The hunt through crystals that contain tin for a given band gap

One by one, 8 crystals that contain tin can be calculated with PBEsol in CP2K. The question is which of them has a band gap of 0.6 eV, within 0.1 eV.

Earlier calculations supply one number per candidate, the volume per atom:

```
candidate   structure  volume per atom (Å³)
SnSb2O6         P-31m                14.928
SiGe5Sn4          R3m                28.293
GeSnS2         P4/mmm                22.141
Si3Ge4Sn        I-42m                23.660
BaMgSn2O6      P4/mmm                13.893
Sr2TiSnO6        C2/m                12.731
Ti2SnPb3O9       Pmm2                13.386
Ge2SnPb         P-4m2                31.475
```

Earlier results for crystals that contain tin show that those with a larger volume per atom mostly have a smaller band gap. This guides the choice of the next candidate. Calculated first, Si3Ge4Sn yields a band gap of 0.3 eV. The value falls short, which calls for a smaller volume per atom. Next comes GeSnS2, with 22.141 Å³, and it yields 0.0 eV. With GeSnS2, the result drifts away from the target instead of toward it, so factors besides volume per atom play a part. The search moves on. Since the result is too low, the search turns to SnSb2O6, whose volume per atom is smaller at 14.928 Å³. Its result is 0.6 eV. This is the crystal the search was looking for, found after three runs.